The task is to find the strain along [1-100] under uniaxial stress that brings the volume per atom of Si3Sb4 (P6_3/m) to 31.22 Å³, within 0.03 Å³. Calculations with PET-OMAD-S in UPET 0.3.1 answer it. At present the workflow accepts just the settings -3, -1.5, 0, +1.5 and +3 %.

The first result is 30.91 Å³, at -3 %. The last run leaves the value too low. It is known that stretching a crystal usually gives it more volume. Accordingly, the next run takes -1.5 %, giving 31.07 Å³. The last two runs define a straight line that meets the target at roughly -0.1 %. We take 0 %, the nearest available setting, and obtain 31.20 Å³. This is within the tolerance, so the search ends.